## Searching single layers for a target electron affinity

Which of 8 single layers has an electron affinity of 4.36 eV, within 0.05 eV? The electron affinity is calculated with SCAN in VASP 6.6.1, one candidate at a time. Each structure was first relaxed with rev-vdW-DF2. From earlier calculations, the candidates have the following band gaps.

| candidate | band gap (eV) |
|---|---|
| SnBiSbTe4 | 0.747 |
| SnSe | 1.104 |
| SnO | 2.865 |
| MoTe2 | 1.201 |
| Sn2AsBr | 0.660 |
| MoO3 | 1.934 |
| Sb4Te3Se3 | 0.692 |
| SnPS3 | 1.935 |

Earlier results for single layers show that those with a larger band gap mostly have a smaller electron affinity. This guides the choice.

First: Sn2AsBr, giving 4.63 eV. To come down, the search turns to a larger band gap: SnBiSbTe4 (band gap 0.747 eV) yields 4.34 eV. The result meets 4.36 eV within the tolerance, and this crystal is the one looked for.